Calculations with r2SCAN+D3(BJ), run in VASP 6.6.1, were used to find the biaxial strain in the (010) plane that brings the mean nearest-neighbour distance of NbReW2S8 (Pmm2) to 2.3911 Å, allowing a deviation of 0.0005 Å. For this question the available runs cover -2.4, -1.6, -0.8 and 0 % only.

At 0 %, the starting point, the calculation yields 2.4012 Å. Given that stretching a crystal usually moves its atoms apart, a result that is too high calls for a move toward -1.6 %. The run there gives 2.3931 Å. The direction is right but the distance too short. At -2.4 %, further along, the value comes out at 2.3910 Å. This result lies within the tolerance, and the search ends.